The aim is to find a crystal among 8 crystals of space group P2_1/m that contain phosphorus whose band gap is 0.792 eV, accurate to 0.100 eV. Candidates are run one at a time with r2SCAN in VASP.

The volume per atom of each candidate is already known from earlier calculations and is listed below.

| candidate | volume per atom (Å³) |
|---|---|
| Na3MnPCO7 | 11.75 |
| Th2P2SeS | 22.60 |
| Ag3PbP7 | 20.92 |
| Na2ScPCO7 | 13.04 |
| Ag3SnP7 | 20.02 |
| GeSn2P4 | 27.37 |
| Ag3SiP7 | 18.69 |
| SiGe2P4 | 22.81 |

The choice is guided by earlier results for crystals of space group P2_1/m that contain phosphorus, in which candidates with a larger volume per atom mostly have a smaller band gap.

Starting with SiGe2P4, the result is 0.000 eV.

Too low, then, so we look for a smaller volume per atom and pick Ag3SnP7 (20.02 Å³). The result is 0.720 eV.

This crystal is the one sought, which ends the search after two runs.